Target mean nearest-neighbour distance of Mg (hcp): scan over pressure

This search looked for the pressure at which Mg (hcp) had a mean nearest-neighbour distance of 3.1634 Å, within 0.0020 Å. All runs used PBE in SIESTA 5.4.2. Only the settings 0, 0.5, 1 and 1.5 GPa were accessible to the calculations.

A first run was made at 0 GPa. It gave 3.1739 Å. The value at that point was too high. Since pressure usually brings the atoms closer together, the next run used 1 GPa, which gave 3.1490 Å. A straight line through the last two runs reached the target at about 0.42 GPa. The nearest available setting was 0.5 GPa, which gave 3.1623 Å. The value fell within the tolerance around the target of 3.1634 Å, which ended the search.